Which of the crystals that contain carbon has the wanted elastic constant C11

Which of 16 crystals that contain carbon has an elastic constant C11 of 127.85 GPa, within 20.00 GPa? The elastic constant C11 is calculated with PET-OMat-S in UPET 0.3.1, one candidate at a time. We start from earlier calculations of the formation energy. The table gives it for every candidate.

<table>
<tr><th>candidate</th><th>structure</th><th>formation energy (eV/atom)</th></tr>
<tr><td>Hf4Cr2CN</td><td>P-3m1</td><td>-0.46</td></tr>
<tr><td>ScTiInC</td><td>P-6m2</td><td>-0.63</td></tr>
<tr><td>Ti4V2CN</td><td>P-3m1</td><td>-0.59</td></tr>
<tr><td>Pd4C</td><td>Pm-3m</td><td>0.22</td></tr>
<tr><td>Zr4HfC2N3</td><td>R-3m</td><td>-1.51</td></tr>
<tr><td>Si4GeC</td><td>P3m1</td><td>0.29</td></tr>
<tr><td>Mn4Sn2CN</td><td>P-3m1</td><td>-0.05</td></tr>
<tr><td>AlW6SiC4</td><td>P-6m2</td><td>0.10</td></tr>
<tr><td>Ge2PbC3</td><td>P3m1</td><td>0.86</td></tr>
<tr><td>Hf3Nb3CN5</td><td>P4mm</td><td>-1.28</td></tr>
<tr><td>TiNbWC2</td><td>R3m</td><td>-0.50</td></tr>
<tr><td>HfSi3Ge2C2</td><td>P3m1</td><td>0.16</td></tr>
<tr><td>SnC5N8</td><td>I-4</td><td>0.56</td></tr>
<tr><td>FeBC</td><td>P6_3mc</td><td>0.07</td></tr>
<tr><td>TiSi4C5</td><td>P3m1</td><td>-0.18</td></tr>
<tr><td>HfWCN</td><td>P3m1</td><td>-0.69</td></tr>
</table>

Among crystals that contain carbon, those with a higher formation energy mostly have a lower elastic constant C11. We use this trend to choose the next candidate.

For the first candidate, AlW6SiC4, the elastic constant C11 is 377.99 GPa. This is too high. The next candidate should have a higher formation energy. SnC5N8, at 0.56 eV/atom, gives 132.06 GPa. This crystal is the one we were looking for. The search ends after two runs.